For 15 crystals that contain zinc, the volume per atom is calculated successively with CHGNet 0.3.0 in the chgnet package until one is found with a value of 9.42 Å³, within 1.00 Å³. The following table lists the candidates together with their mean atomic mass, which is already known.

\begin{tabular}{lrr}
\hline
candidate & structure & mean atomic mass (u) \\
\hline
Mn2ZnTe4 & spinel & 98.0 \\
MgZn4CuO6 & P3m1 & 37.1 \\
ZnCu & CsCl type & 64.5 \\
ZnCO3 & R-3c & 25.1 \\
ZnCdHgTe3 & Imm2 & 126.9 \\
Mg4Zn3O7 & R3m & 29.0 \\
ScZn & CsCl type & 55.2 \\
CaZn2Sb2 & P-3m1 & 82.9 \\
ScZn4InO7 & P6\_3/mmc & 41.0 \\
YZnIn & Imma & 89.7 \\
CaZn5 & P6/mmm & 61.2 \\
ZnCdTe2 & P-4m2 & 108.2 \\
ZnSiB2C & Pmn2\_1 & 25.4 \\
Mg2ZnCd4HgTe8 & Imm2 & 111.6 \\
ZnS & NiAs type & 48.7 \\
\hline
\end{tabular}

In crystals that contain zinc, a higher mean atomic mass has usually been associated with a larger volume per atom. This observation, limited to crystals that contain zinc, guides the order in which candidates are examined.

The initial candidate, ScZn4InO7, gives a value of 12.81 Å³. As the result is too high, Mg4Zn3O7 is chosen next, its mean atomic mass of 29.0 u being lower. It produces 9.86 Å³. The value lies within the tolerance of the target, and the crystal sought has been identified after two runs.